The question is which of 16 crystals that contain magnesium has a longitudinal speed of sound of 4.0 km/s, within 0.2 km/s. Candidates were calculated one after another with PET-MAD-S 1.6 using UPET. Known values of mean atomic mass for the candidates are given in the table.

```json
[
  {"candidate": "MgTe", "structure": "rock salt", "mean atomic mass (u)": 75.95},
  {"candidate": "MgHgS2", "structure": "P3m1", "mean atomic mass (u)": 72.25},
  {"candidate": "Mg2CuAuF6", "structure": "Fm-3m", "mean atomic mass (u)": 42.31},
  {"candidate": "Mg3BiH3", "structure": "Pm-3m", "mean atomic mass (u)": 40.70},
  {"candidate": "KMgF3", "structure": "cubic perovskite", "mean atomic mass (u)": 24.08},
  {"candidate": "Mg2AsN3", "structure": "Cmc2_1", "mean atomic mass (u)": 27.59},
  {"candidate": "MgSnCS", "structure": "R3m", "mean atomic mass (u)": 46.77},
  {"candidate": "Mg4CdHg5Te10", "structure": "C2", "mean atomic mass (u)": 124.43},
  {"candidate": "MgAu", "structure": "CsCl type", "mean atomic mass (u)": 110.64},
  {"candidate": "MgO", "structure": "rock salt", "mean atomic mass (u)": 20.15},
  {"candidate": "Mg2TaN3", "structure": "C2/m", "mean atomic mass (u)": 45.26},
  {"candidate": "Mg3ZnSi2Sn2N8", "structure": "C2", "mean atomic mass (u)": 34.00},
  {"candidate": "MgCdSeS", "structure": "Pmm2", "mean atomic mass (u)": 61.94},
  {"candidate": "MgPtSe2", "structure": "C2/m", "mean atomic mass (u)": 94.33},
  {"candidate": "MgZn4Te5", "structure": "I-4m2", "mean atomic mass (u)": 92.38},
  {"candidate": "Mg3Pd2", "structure": "P-3m1", "mean atomic mass (u)": 57.15}
]
```

The selection was guided by earlier results for crystals that contain magnesium, in which a higher mean atomic mass is mostly accompanied by a lower longitudinal speed of sound.

The search was begun with MgCdSeS, for which 4.4 km/s was obtained. This result is too high, so a candidate with a higher mean atomic mass was taken next: MgHgS2, with a mean atomic mass of 72.25 u. It gave 4.0 km/s. This crystal is thus the one that was looked for, and no further candidates were calculated.